This search looks for the share of W replaced by Nb at which the lattice parameter b of W3MoSe2S6 (single layer) comes to 11.2920 Å, within 0.0200 Å. Each run uses PBEsol in GPAW. Only the values 0, 33.3, 66.7 and 100 % can be sampled in the calculations.

The first run, at 33.3 %, gives 11.1671 Å.

Too low so far. To find the direction, a second run is made at 66.7 %, giving 11.3024 Å. This meets the target of 11.2920 Å within the tolerance. The search ends.